Picking one of the crystals with the antifluorite structure by its minimum optical phonon frequency

Question: which of these 10 crystals with the antifluorite structure reaches a minimum optical phonon frequency of 149.7 cm⁻¹, within 9.0 cm⁻¹? We answer it with PBEsol in the unnamed code, one candidate per run.

Below is the mean atomic mass of each candidate. These values are already known.

| candidate | mean atomic mass (u) |
|---|---|
| In2Cd | 114 |
| Li2S | 15 |
| Li2Te | 47 |
| Ga2Au | 112 |
| Co2P | 50 |
| Li2Se | 31 |
| In2Ir | 141 |
| Ti2Co | 52 |
| Li2O | 10 |
| In2Ag | 113 |

Which candidate comes next? For crystals with the antifluorite structure, earlier results help. A higher mean atomic mass there mostly means a lower minimum optical phonon frequency.

For Li2Se, the first candidate, the minimum optical phonon frequency is 286.0 cm⁻¹. The result is too high. Next comes a crystal with a higher mean atomic mass. We take Ga2Au (112 u) and get 142.6 cm⁻¹. So this crystal is the one we wanted. We stop.